We looked for the biaxial strain in the (0001) plane at which the maximum zone-centre phonon frequency without LO shift of CrWSe2S2 (P3m1) comes to 475 cm⁻¹, give or take 1 cm⁻¹. All runs were done with PBE+D3(BJ) in VASP. Keep in mind that results exist only at -3, -2, -1 and 0 %.

At 0 %, the first result is 455 cm⁻¹. At the end of the range, the first run gave a value that is too low. That leaves settings on one side only. Next is −1 %, which gives 469 cm⁻¹. The direction was right, the distance not yet. The next run, at −2 %, gives 475 cm⁻¹. That counts as a match for the target, and the search ends here after three runs.

Below is every run from this entry, sorted by when it was made.

\begin{tabular}{lr}
\hline
strain (\%) & max. phonon at Γ, no LO shift (cm⁻¹) \\
\hline
0 & 455 \\
-1 & 469 \\
-2 & 475 \\
\hline
\end{tabular}